Calculations with G0W0@PBEsol in VASP 6.6.1 are used to find the pressure at which Cd2SeS (P3m1) has a minimum direct gap of 1.467 eV, within 0.004 eV. The crystal structures had been relaxed beforehand with PBEsol. Only the settings 0, 0.5, 1, 1.5 and 2 GPa are available for runs.

At 0 GPa, a value of 1.383 eV is obtained in the first run.
The first run was made at one end of the available settings, and its value was too low. Only settings on one side remain, so 1 GPa was run next. It gave 1.428 eV.
The last two runs, joined by a straight line, point to about 1.87 GPa. The nearest setting that can be used is 2 GPa, where 1.470 eV is found.
The target of 1.467 eV is thereby met within the tolerance. No further runs are needed.